The aim here is a band gap of 2.74 eV for ScInO3 (R3c), accurate to 0.01 eV, and the setting to vary is the biaxial strain in the (0001) plane. All runs use PBEsol in VASP. We should keep in mind that runs can only be made at the following settings: -2, -1, 0, +1 and +2 %.

The first calculation is done at 0 %. It gives 2.82 eV. The value is above the target. With a single point the direction is not yet known, so a second run follows at +2 %. It gives 2.67 eV.

From a linear estimate based on the last two runs, the target should lie near +1.1 %. The run at +1 %, as close as the settings allow, gives 2.75 eV. That meets the tolerance, and we can stop after three runs.